VASP calculations with r2SCAN guide the search. The target is a minimum direct gap of 1.306 eV for YSc4In3N8 (Pm), within 0.009 eV. We vary the biaxial strain in the (001) plane. We can run the calculation only at -1.6, -0.8, 0, +0.8 and +1.6 %.

The first run, at 0 %, gives 1.409 eV.
The result lies too high. A single run cannot show the trend. We test −1.6 % and get 1.304 eV.
That is close enough to 1.306 eV, and we stop here after two runs.
To hit 1.306 eV exactly, the setting would be about −1.570 %, by interpolation between the runs.